### A crystal with a chosen formation energy among crystals of three elements

The question is which of 11 crystals of three elements reaches a formation energy of -2.0097 eV/atom, within 0.0800 eV/atom. Each candidate is calculated in turn, with WC in GPAW. The candidates and their mean nearest-neighbour distance, as known from earlier calculations, are as follows.

| candidate | mean nearest-neighbour distance (Å) |
|---|---|
| CaAl2S4 (spinel) | 2.4786 |
| HfW3C2 (P6_3/mmc) | 2.2757 |
| TiAlPt2 (P4mm) | 2.5829 |
| LiAl2Rh (Heusler) | 2.6020 |
| MgZnO2 (R3m) | 1.9693 |
| Si5CN8 (F-43m) | 1.7279 |
| LaRhPb3 (I4mm) | 2.7996 |
| MgZr2Ti (P4/mmm) | 2.9811 |
| BeGaPt2 (Heusler) | 2.5833 |
| Zr2VC3 (P-3m1) | 2.2282 |
| ZnCd2F6 (P-3m1) | 2.2044 |

Earlier data on crystals of three elements: mean nearest-neighbour distance and formation energy mostly rise together. So a larger mean nearest-neighbour distance points to a higher formation energy. This guides the selection.

MgZr2Ti is calculated first. The formation energy is -0.0035 eV/atom. Too high. So the next candidate has a smaller mean nearest-neighbour distance. This is MgZnO2, at 1.9693 Å. Result: -2.0553 eV/atom. This is the crystal we were looking for. No further candidate is needed.